## Choosing share of N replaced by P to set the volume per atom of BC2N (Pmm2)

Question: what share of N replaced by P gives BC2N (Pmm2) a volume per atom of 5.880 Å³, within 0.100 Å³? The runs below use PET-OMAD-S as implemented in UPET. Available settings: 0, 33.3, 66.7 and 100 %. Calculations at other settings are not possible.

Run one, at 100 %: 8.236 Å³. My first run used the setting at one end of the range, and its result came out too high. That leaves only settings on one side, so I ran 66.7 % next, which gives 7.423 Å³.

A straight line through the last two runs reaches the target at about 3 %. The nearest available setting is 0 %, which gives 5.839 Å³. This result lies within the tolerance of the target, and I stop after three runs.